Reaching a chosen birefringence in YbSe (rock salt) by adjusting biaxial strain in the (001) plane

The question here concerns YbSe (rock salt): what biaxial strain in the (001) plane brings its birefringence to 0.0148, give or take 0.0010? Calculations with PBEsol, carried out in VASP, provide the answer. For this question we are restricted to runs at 0, +1, +2 and +3 %.

At 0 %, the initial run gives a value of 0.0000. The first run already used a setting at one end of the available range, and its value came out too low. Only settings on one side of it are therefore left to try, so the search moves on to +2 %, which gives 0.0147. The result is close enough to the target value of 0.0148 to fall within the tolerance, and the search is complete after two runs.